# The electron affinity across films that contain antimony: a search for a set value

Among 10 films that contain antimony, one with an electron affinity of 4.461 eV to within 0.020 eV is sought. Candidates are calculated one after another, using LDA in CP2K 2026.2. The calculations used structures previously relaxed with PBE.

For each candidate, the band gap from earlier calculations is given in the following table.

| candidate | crystal structure | film | band gap (eV) |
|---|---|---|---|
| Al2Ga2InSb5(11-20) | R3m | 4.5 Å | 1.14 |
| Si15Sb2N18(0001) | – | 7 Å, Sb at the surface | 1.48 |
| AlBSbAs(11-20) | R3m | 3.9 Å | 1.13 |
| Al2Ga3Sb3As2(11-20) | R3m | 4.3 Å | 1.28 |
| In5Sb2As2P(11-20) | R3m | 6.7 Å | 0.46 |
| Al5SbAs3P(11-20) | R3m | 8.2 Å | 0.96 |
| In5Sb3As2(100) | I-4m2 | 9.2 Å | 0.52 |
| KSbSe2(001) | P2/c | 12.5 Å | 0.97 |
| Al2In3Sb3As2(100) | Imm2 | 8.9 Å | 0.64 |
| Ga6Sb3AsP2(10-10) | P31m | 6.2 Å | 0.42 |

Earlier results show that for films that contain antimony the electron affinity is mostly smaller when the band gap is larger. The choice of candidates follows this trend.

The first calculation, for Al2Ga2InSb5(11-20), gives 4.013 eV. Since the value falls short of the target, the search moves to a smaller band gap and takes Ga6Sb3AsP2(10-10) (0.42 eV). Its result is 4.772 eV. A straight line through the last two results places the target at a band gap of about 0.72 eV. Of the remaining candidates, Al2In3Sb3As2(100) comes closest, at 0.64 eV, and gives 4.164 eV. From the last two results, a linear estimate locates the target at a band gap of about 0.53 eV. In5Sb3As2(100), at 0.52 eV, is the closest candidate left and gives 4.246 eV. The result is too low. The next candidate therefore has a smaller band gap: In5Sb2As2P(11-20), at 0.46 eV, which gives 4.557 eV. The search ends without a match. Given the results so far and the rule that guided the search, the wanted crystal should have a band gap between 0.46 eV and 0.52 eV, yet none of the untried candidates falls in that interval. The closest result was that of In5Sb2As2P(11-20), at 4.557 eV.